Among 14 crystals that contain aluminium, I searched for one with a Debye temperature within 20.0 K of 572.7 K, calculating the candidates one at a time with SevenNet-l3i5 in SevenNet 0.13.0. The following table shows, for every candidate, the mean nearest-neighbour distance known from earlier calculations.

| candidate | mean nearest-neighbour distance (Å) |
|---|---|
| AlGaO3 (cubic perovskite) | 1.98 |
| Al3BAs2P2 (Pmm2) | 2.27 |
| La3Al2RuO9 (P4/mmm) | 2.07 |
| BaAl4Si3 (P4/mmm) | 2.68 |
| AlInCdO4 (R3m) | 2.02 |
| Al4Sb2AsP (R3m) | 2.53 |
| TiAlN2 (P-4m2) | 1.94 |
| AlGa2InS6 (Cm) | 2.32 |
| AlGa2InSb3As (Cm) | 2.62 |
| Th2Al (I4/mcm) | 3.10 |
| Lu2AlGaB8 (Amm2) | 1.97 |
| Al2SbP (P-4m2) | 2.50 |
| VAl2Ge (P4/mmm) | 2.75 |
| Sr4Al3GaGe4 (P-6m2) | 2.81 |

I relied on a trend seen in earlier results for crystals that contain aluminium: where the mean nearest-neighbour distance is larger, the Debye temperature mostly falls.

My first calculation was for TiAlN2. The result is 636.2 K. The result lies above the target, so the next candidate was La3Al2RuO9, with a larger mean nearest-neighbour distance of 2.07 Å. Its result is 460.7 K. The linear estimate from the last two results is a mean nearest-neighbour distance of about 1.99 Å. Among the remaining crystals, AlGaO3 with 1.98 Å is nearest, and its result is 479.5 K. Since the result is too low, the next candidate has a smaller mean nearest-neighbour distance. I chose Lu2AlGaB8 (1.97 Å), which gives 570.3 K. This crystal is the one I was looking for.